# A scan over the biaxial strain in the (001) plane to reach a wanted density for TiSnPb2O6 (I4mm)

This search asks which biaxial strain in the (001) plane gives TiSnPb2O6 (I4mm) a density of 8.757 g/cm³, within 0.010 g/cm³. The calculations are done with PBEsol in VASP. Runs can be done at -0.8, 0, +0.8 and +1.6 %, but not at any setting in between or beyond.

The first run, at 0 %, gives 8.690 g/cm³. The value we have is too low, and we know that stretching a crystal usually lowers its density. That points us to -0.8 %. This run gives 8.752 g/cm³. That is close enough to the target of 8.757 g/cm³, so the search ends after two runs.